### Finding the right strain along [1-100] under uniaxial stress for a chosen uniaxial stress in AlGa2AsP2 (P3m1)

The goal is a uniaxial stress of -2.4 GPa for AlGa2AsP2 (P3m1), give or take 0.2 GPa. The question is what strain along [1-100] under uniaxial stress gets there. We use PBEsol calculations in VASP 6.6.1 to find out. Runs were possible at a fixed set of settings only. These were -2, -1, +1 and +2 %.

We start at +1 %. The result is 1.3 GPa. The search tries -2 % next and gets -2.5 GPa. The reason for this choice is simple. The value was too high, and more stretching needs more tensile stress. That meets the target of -2.4 GPa, so the search is over. Between the runs, interpolation places the exact target of -2.4 GPa at around -1.92 %.